The aim is the biaxial strain in the (0001) plane at which Mg4Zn3O7 (R-3m) has a minimum direct gap of 3.24 eV (tolerance 0.01 eV). Runs were done with r2SCAN in VASP. The setting can only take the values -3, -2, -1 and 0 %.

A first run at 0 % yields 3.11 eV. Too low at the extreme setting means the remaining settings are all on one side. The next run uses -1 % and returns 3.15 eV.

A straight-line estimate through the last two runs gives about -3.3 %. Running the nearest setting, -3 %, yields 3.24 eV. That is close enough to 3.24 eV to be within the tolerance, so no further runs are needed.